Which of 8 crystals of space group Imm2 that contain arsenic has a band gap of 0.50 eV, within 0.07 eV? I calculate the band gap candidate by candidate with r2SCAN in GPAW 26.7.0. I took the crystal structures from a previous relaxation with PBEsol.

The table lists the known mean atomic mass of each candidate.

```
candidate  mean atomic mass (u)
Al3SbAs2                     59
In3As2N                      85
Al5As4P                      47
In3As2P                      88
Ga3SbAs2                     80
Ga5SbAs4                     77
Al2GaAs2P                    51
In3SbAs2                    103
```

I guide the choice by a trend seen in earlier results for crystals of space group Imm2 that contain arsenic: those with a higher mean atomic mass mostly have a smaller band gap. For the first candidate, In3SbAs2, the result is 0.00 eV. With the result below the target, I go to a lower mean atomic mass and calculate In3As2P (88 u). It gives 0.41 eV. A straight line through the last two results puts the target at a mean atomic mass of about 85 u. Among the remaining candidates, In3As2N comes nearest (85 u). It gives 0.00 eV. For In3As2N, the value went the wrong way, contrary to the rule of thumb, so the mean atomic mass does not decide everything. I go on. Since the result falls short of the target, I choose Ga5SbAs4, with a lower mean atomic mass of 77 u. It yields 0.53 eV. With this crystal the target is met, and I end the search after four runs.